Selecting from crystals of space group P-4m2 by Young's modulus

This entry records a search among 9 crystals of space group P-4m2 for one with a Young's modulus of 89 GPa, within 5 GPa. Candidates are calculated one after another with PET-OMat-S, using UPET. The candidates and their volume per atom, taken from earlier calculations, are shown below.

| candidate | volume per atom (Å³) |
|---|---|
| Ce4MnFe3Si4 | 18.215 |
| FeNi3PtRu3 | 12.666 |
| SiSn3 | 32.196 |
| Al3CuAs2Se2 | 22.840 |
| Hf2CoNi3Si4 | 13.483 |
| LiNd2AgBi4 | 27.869 |
| AgGaS2 | 22.041 |
| SrPdPt | 20.574 |
| Mn3In2Re3C2 | 13.523 |

For crystals of space group P-4m2, previous results suggest that the Young's modulus is mostly lower when the volume per atom is larger, and the candidates are chosen with this in mind. Starting with LiNd2AgBi4, the result is 64 GPa. This is too low, so a crystal with a smaller volume per atom is tried next: Al3CuAs2Se2, whose volume per atom is 22.840 Å³. It gives 87 GPa. That matches the target of 89 GPa, and the search stops after two runs.